Finding the pressure that gives HfTiMo2O8 (P2/m) a target lattice parameter b

This page tracks a search for the pressure that brings the lattice parameter b of HfTiMo2O8 (P2/m) to 3.182 Å within 0.001 Å, with each run done in MACE at the MACE-MPA-0 level. The settings open to us are 0, 2.5, 5 and 7.5 GPa, and no runs are possible in between.

The first run, at 0 GPa, gives 3.197 Å.

Our current value is too high. Physics points the way here: pressure usually shortens the lattice parameters. Following that, we moved to 2.5 GPa and obtained 3.190 Å.

From a straight line through the previous two points, the target should lie at roughly 5.4 GPa. Running at the nearest setting, 5 GPa, gives 3.182 Å.

With that, the result sits within the tolerance of the target, and the search closes after three runs.